This search covers 10 crystals of space group Fd-3m that contain oxygen. The target band gap is 2.127 eV, within 0.100 eV. Candidates are calculated one after the other with PBE in ABINIT 10.8.3.

The candidates, with their known mean atomic mass:

\begin{tabular}{lr}
\hline
candidate & mean atomic mass (u) \\
\hline
NaAlO2 & 20.5 \\
SiO2 & 20.0 \\
CO2 & 14.7 \\
CsAlO2 & 48.0 \\
Ta2Pb2O7 & 80.8 \\
KAlO2 & 24.5 \\
AlTlO2 & 65.8 \\
TiO2 & 26.6 \\
RbAlO2 & 36.1 \\
Hg2Pt2O7 & 82.1 \\
\hline
\end{tabular}

For crystals of space group Fd-3m that contain oxygen, earlier results link mean atomic mass and band gap. A higher mean atomic mass mostly comes with a smaller band gap. The choice below follows this.

Ta2Pb2O7 is calculated first. The band gap is 1.633 eV. The result is too low. Next is a crystal with a lower mean atomic mass: AlTlO2, with 65.8 u. It gives 2.189 eV. This crystal meets the target. The search is complete.